A search among crystals of space group P-6m2 for a chosen elastic constant C13

Calculations in UPET 0.3.1 with PET-OMat-S give the elastic constant C13 of one candidate at a time. The search covers 15 crystals of space group P-6m2. The target is 81 GPa, within 4 GPa.

Below is the mean nearest-neighbour distance of each candidate, taken from earlier calculations.

| candidate | mean nearest-neighbour distance (Å) |
|---|---|
| Zr2Nb3N5 | 2.258 |
| InNi4Ge | 2.438 |
| Al6CuIr | 2.518 |
| Hf2Nb3N5 | 2.257 |
| V3Mn3SnPb | 2.529 |
| Ta2W3N5 | 2.206 |
| CdNi2Au2Ge | 2.615 |
| TiCo6W | 2.491 |
| Al2NiCu | 2.501 |
| Ti6GaPb | 2.890 |
| Ti4AlGeC2 | 2.293 |
| Zr2Ta2VN5 | 2.210 |
| CaYbMg4 | 3.177 |
| Ti4TaN5 | 2.161 |
| NaSmNi4Si2 | 2.467 |

A rule from earlier results applies to crystals of space group P-6m2. Those with a larger mean nearest-neighbour distance mostly have a lower elastic constant C13. So the mean nearest-neighbour distance guides the choice.

1. Candidate one is Zr2Ta2VN5. Its calculated elastic constant C13 is 141 GPa.
2. That is too high. So a crystal with a larger mean nearest-neighbour distance comes next: V3Mn3SnPb, whose mean nearest-neighbour distance is 2.529 Å. It gives 64 GPa.
3. Next comes a linear estimate: a mean nearest-neighbour distance of about 2.459 Å. That points to NaSmNi4Si2, whose mean nearest-neighbour distance is 2.467 Å. It gives 29 GPa.
4. The result for NaSmNi4Si2 moved away from the target. The rule of thumb failed here. Mean nearest-neighbour distance is not all that counts. The search goes on. Since the result is too low, I moved to Hf2Nb3N5, whose mean nearest-neighbour distance is smaller at 2.257 Å. The result is 139 GPa.
5. By a straight line through the last two points, the target needs a mean nearest-neighbour distance near 2.368 Å. InNi4Ge is closest, at 2.438 Å, and gives 79 GPa.

This is within the tolerance. It is the crystal we were looking for.